For ScAl2GaN4 (Pm), the question is which biaxial strain in the (010) plane brings the density to 3.90 g/cm³ within 0.02 g/cm³. Calculations with PBEsol in the unnamed plane-wave code were used to find out. It should be said that runs could only be carried out at 0, +1.5, +3 and +4.5 %, and no intermediate settings were considered.

Starting at 0 % gives a value of 4.03 g/cm³. It is known that stretching a crystal usually lowers its density. As the result up to this point was too high, this pointed towards +1.5 %, which gave 3.95 g/cm³. A linear estimate from the last two runs puts the target at roughly +2.4 %, so the next run was at +3 %, the closest setting available. It gives 3.87 g/cm³. No setting gave a result within the tolerance. The target of 3.90 g/cm³ lies between the results for +1.5 % and +3 %, which are neighbouring settings, but neither is close enough. The nearer of the two is +3 %, with 3.87 g/cm³, and a straight line between the two results reaches the target at about +2.4 %.